### Candidate crystals that contain aluminium for a prescribed effective hole mass

We seek a crystal with an effective hole mass of 0.418 mₑ, within 0.100 mₑ, among 9 crystals that contain aluminium. Each candidate is calculated in turn with PBE, using Quantum ESPRESSO.

Previous calculations have determined the band gap of all candidates. The table gives these results.

| candidate | structure | band gap (eV) |
|---|---|---|
| Al2B3Sb5 | C2 | 0.71 |
| Al6AsPN4 | Cm | 2.20 |
| AlIn2As2P | Imm2 | 0.33 |
| Al2CuAgS4 | I-4 | 1.56 |
| Al3GaSb2As2 | Fmm2 | 0.49 |
| AlGa4P5 | I-4 | 1.67 |
| AlP | wurtzite | 1.96 |
| YSc4Al2InN8 | Cm | 2.18 |
| MgAl2O4 | spinel | 5.11 |

In crystals that contain aluminium, the effective hole mass has mostly increased with the band gap in earlier results. The search relies on this tendency when choosing candidates. For the first candidate, MgAl2O4, the effective hole mass is 2.734 mₑ. The value exceeds the target, so the search moves to a smaller band gap. The next candidate, AlP, has 1.96 eV. It yields 0.434 mₑ. The candidate AlP gives 0.434 mₑ and so meets the target of 0.418 mₑ. In all, two runs were made.